The task: find the share of Pb replaced by Sb at which PbBr2 (sheet) has a maximum gap near the Fermi level of 1.3 eV, give or take 0.1 eV. Each trial is a PBE calculation run in the unnamed plane-wave code. Keep in mind that results can be obtained for 0, 6.25, 11.11 and 25 % only, so those are the settings we can check.

We start at 6.25 %. The result is 2.4 eV.
That is too high. From one run we cannot tell which way to go, so we try 0 % next. It gives 2.7 eV.
From the last two results, a straight line suggests about 29.2 %. So we try 25 %, the nearest available setting. The result is 1.3 eV.
That is close enough to the target of 1.3 eV, and we can stop.